The aim here is to find the strain along [001] under uniaxial stress at which ZrN (rock salt) attains a Fermi velocity of 10.386 ×10⁵ m/s, to within 0.005 ×10⁵ m/s. The answer comes from calculations with PBEsol, run in VASP. Calculations are available only at the following settings: -0.75, 0, +0.75 and +1.5 %.

Starting at 0 % gives a value of 10.372 ×10⁵ m/s. Because the value is below the target and its trend is not yet known, the next run is placed at +0.75 %. It gives 10.273 ×10⁵ m/s. The change was in the wrong direction, and the next calculation is placed on the other side, at −0.75 %. The result is 10.384 ×10⁵ m/s. The result falls within the tolerance, which concludes the search.